Screening films that contain germanium by ionisation energy

The task was to find, among 9 films that contain germanium, one whose ionisation energy was 4.21 eV within 0.07 eV. Candidates were calculated one at a time with optB86b-vdW in VASP 6.6.1. Structural relaxation had been done separately, with r2SCAN.

From earlier calculations, the candidates had the following values of band gap:

```json
[
  {"candidate": "Si3Ge(100)", "crystal structure": "Pmn2_1", "film": "7.8 Å, H-capped", "band gap (eV)": 1.7},
  {"candidate": "Si2GeSnC2(010)", "crystal structure": "Cm", "film": "6.9 Å", "band gap (eV)": 0.2},
  {"candidate": "Si3GeSn2(100)", "crystal structure": "Imm2", "film": "8.2 Å, H-capped", "band gap (eV)": 0.6},
  {"candidate": "Ge2N2O(110)", "crystal structure": "Cmc2_1", "film": "19.7 Å", "band gap (eV)": 2.2},
  {"candidate": "SiGeSn(11-20)", "crystal structure": "P3m1", "film": "6.2 Å, H-capped", "band gap (eV)": 1.3},
  {"candidate": "GeSn2Te2Se(11-20)", "crystal structure": "P3m1", "film": "8.5 Å", "band gap (eV)": 0.7},
  {"candidate": "Ge3Sn(11-20)", "crystal structure": "R3m", "film": "8.3 Å, H-capped", "band gap (eV)": 0.7},
  {"candidate": "CaGaGeH(11-20)", "crystal structure": "P3m1", "film": "6.2 Å", "band gap (eV)": 0.3},
  {"candidate": "Ge2SiN4(010)", "crystal structure": "P2_1/m", "film": "6.0 Å", "band gap (eV)": 1.4}
]
```

We relied on a trend seen earlier for films that contain germanium, where those with a larger band gap mostly also had a higher ionisation energy.

The ionisation energy of Ge3Sn(11-20), the first candidate, was 4.54 eV.

To bring the value down, we picked CaGaGeH(11-20), with a smaller band gap of 0.3 eV, and obtained 4.22 eV.

After two runs, CaGaGeH(11-20) gave 4.22 eV and met the target.